# The density across crystals of space group Pmmn that contain oxygen and the choice of a candidate

In this protocol the density of 10 crystals of space group Pmmn that contain oxygen is calculated one crystal after the other with r2SCAN in VASP until one of them reaches 5.248 g/cm³ within 0.200 g/cm³. The candidates are listed below together with their mean atomic mass, which is known beforehand.

```
candidate	mean atomic mass (u)
CaCu2O3	35.86
MgZnO2	30.42
ZrNbO4	41.35
SiGe2SnO8	35.00
LiV2O5	23.60
RbNaO2	35.11
ZrSnO4	45.66
Ta2O5	63.13
HfGeO4	52.52
HfTiO4	48.39
```

Since earlier results for crystals of space group Pmmn that contain oxygen show a higher density mostly accompanying a higher mean atomic mass, this relation serves as a guide in the search.

1. As the first candidate we take ZrNbO4. Its density comes out at 6.279 g/cm³.
2. Since the result lies above the target, we turn to a crystal with a lower mean atomic mass, namely SiGe2SnO8 at 35.00 u. It gives 6.035 g/cm³.
3. To bring the value down toward the target, a crystal with a lower mean atomic mass is chosen next: MgZnO2, at 30.42 u, which gives 5.308 g/cm³.

That agrees with the target of 5.248 g/cm³ closely enough, so this is the crystal in question, and the search stops.